## The pressure required for a chosen mean nearest-neighbour distance in AlRu (CsCl type)

At which pressure does the mean nearest-neighbour distance of AlRu (CsCl type) come to 2.596 Å, to within 0.002 Å? We answer this question with PBE calculations in GPAW. Calculations are available only at the following settings: 0, 3, 6 and 12 GPa.

At 0 GPa, the initial run gives 2.604 Å.

We know from physics that pressure usually brings the atoms closer together. With the present value too high, the appropriate next setting is 3 GPa, and the calculation there gives 2.592 Å.

The search ends without a suitable setting. The results for 0 GPa and 3 GPa, which are adjacent settings, lie on either side of 2.596 Å, yet neither is within the tolerance. Of the two, 3 GPa comes closest, giving 2.592 Å. Interpolating linearly between them, one would reach the target at about 2.0 GPa.